Selecting one of the films that contain nitrogen by its ionisation energy

The question is which of 8 films that contain nitrogen reaches an ionisation energy of 5.929 eV to within 0.050 eV. Candidates are calculated one after another with vdW-DF2 in SIESTA. Before these calculations, all structures were relaxed with PBE. The table below lists the band gap of each candidate, taken from earlier calculations.

| candidate | crystal structure | film | band gap (eV) |
|---|---|---|---|
| ScInN2(010) | C2/m | 6.5 Å | 0.4 |
| B2PN(11-20) | R3m | 8.7 Å | 0.7 |
| Ga2PN(11-20) | P3m1 | 5.3 Å | 0.9 |
| MgSnN2(11-20) | P3m1 | 6.9 Å | 0.5 |
| Sc5GaN6(100) | C2/m | 13.5 Å | 0.3 |
| BN(10-10) | wurtzite | 6.6 Å | 4.4 |
| ZnGeN2(11-20) | R3m | 4.8 Å | 0.5 |
| MgSiN2(010) | Pna2_1 | 16.2 Å | 3.1 |

Within films that contain nitrogen, the band gap and the ionisation energy have so far tended to rise together, those with a larger band gap mostly having a higher ionisation energy. This informs the selection. The search starts with B2PN(11-20), which gives 5.226 eV. Too low. Moving to a larger band gap, the search takes MgSiN2(010), whose band gap is 3.1 eV, and obtains 5.641 eV. This is too low, so a crystal with a larger band gap is taken next: BN(10-10), with 4.4 eV. It gives 5.952 eV. The result matches the target of 5.929 eV, so this crystal is the one looked for, found after three runs.